A screen of films with (010) faces for a chosen electron affinity

Using GPAW 26.7.0 with PBEsol, we calculate the electron affinity of 11 films with (010) faces one at a time, until one reaches 4.93 eV within 0.10 eV. The structures had been relaxed beforehand with PBE.

The table below lists the band gap for each candidate, as known from earlier calculations.

| candidate | crystal structure | film | band gap (eV) |
|---|---|---|---|
| RbAlO2(010) | Pna2_1 | 11.9 Å | 2.614 |
| SiO2(010) | Pna2_1 | 10.7 Å | 3.994 |
| Zn2Cd2Hg2Te3S3(010) | – | 9 Å, S at the surface | 0.671 |
| Na2Te(010) | Pnma | 9.6 Å | 1.645 |
| Ga2InN3(010) | Imm2 | 20.0 Å | 0.731 |
| Al2AsP(010) | Cm | 6.0 Å | 0.300 |
| GeO2(010) | Pbcn | 10.8 Å | 1.247 |
| ScGaN2(010) | Pmmn | 9.0 Å | 1.523 |
| Au2O3(010) | Fdd2 | 9.7 Å | 0.191 |
| LiNO2(010) | Imm2 | 12.9 Å | 1.852 |
| ZnCdHgTe3(010) | – | 9 Å, Te at the surface | 1.093 |

Earlier results for films with (010) faces show that those with a larger band gap mostly have a smaller electron affinity. This guides the choice of candidates.

1. The first candidate is Na2Te(010), with an electron affinity of 2.60 eV.
2. The value lies below the target. Next is Au2O3(010), whose band gap of 0.191 eV is smaller, and it gives 5.99 eV.
3. A straight line through the last two results puts the target at a band gap of about 0.646 eV. Of the candidates left, Zn2Cd2Hg2Te3S3(010) comes nearest with 0.671 eV, and it gives 4.88 eV.

With this result, the crystal that was looked for is found after three runs.